**A search of crystals of space group R3m for a specified effective electron mass**

We search among 10 crystals of space group R3m for a crystal with an effective electron mass of 0.161 mₑ, within 0.010 mₑ. We calculate the effective electron mass for one candidate at a time with PBE in SIESTA 5.4.2. We relax all crystal structures with PBEsol before these calculations. The following table collects the minimum direct gap of each candidate as obtained in earlier calculations.

```
candidate,minimum direct gap (eV)
Al4SbAs3,0.91
ZrHfSn2O6,2.72
Y2AlInN4,1.35
AlInCdO4,1.16
Ca3SbPO8,3.16
Mg2Zn2CdS5,2.01
MgCd3S4,1.62
Zn2In2CdO6,0.33
MgScGaO4,3.34
Zn3In2O6,0.77
```

Among crystals of space group R3m, earlier results indicate that the minimum direct gap and the effective electron mass mostly rise together, with a larger minimum direct gap pointing to a larger effective electron mass. This guides the search.

The first candidate is AlInCdO4, whose effective electron mass comes out at 0.224 mₑ. The result lies above the target, which points to Zn3In2O6 with its smaller minimum direct gap of 0.77 eV. It yields 0.158 mₑ. The value matches the target of 0.161 mₑ within the tolerance, so this crystal ends the search after two runs.